The density of Ga8As4P3N (R3m) depends on the biaxial strain in the (0001) plane. Runs with r2SCAN+D4 in the unnamed code are used to find where it comes to 5.08 g/cm³, within 0.01 g/cm³. Runs can only be done at -0.75, 0, +0.75 and +1.5 %. Nothing in between is available.

A first run at 0 % gives a value of 5.01 g/cm³.

We know that stretching a crystal usually lowers its density. With the value so far too low, the next setting to try is −0.75 %. It gives 5.07 g/cm³. This meets the tolerance, which ends the search after two runs.